The aim of this search is to find the biaxial strain in the (10-10) plane at which the density of TaNb3Ni8 (P3m1) reaches 10.19 g/cm³, within 0.01 g/cm³. Each setting is checked by a calculation with PBEsol in VASP. The available settings are -0.5, 0, +0.5 and +1 %, and runs at any other setting are not possible.

The search begins at 0 %, where the calculation gives 10.31 g/cm³.
It is known that stretching a crystal usually lowers its density. With the value so far too high, the workflow continues on the side this indicates and calculates +1 %, which yields 10.19 g/cm³.
With this, the target of 10.19 g/cm³ is met within the tolerance, and no further runs are needed.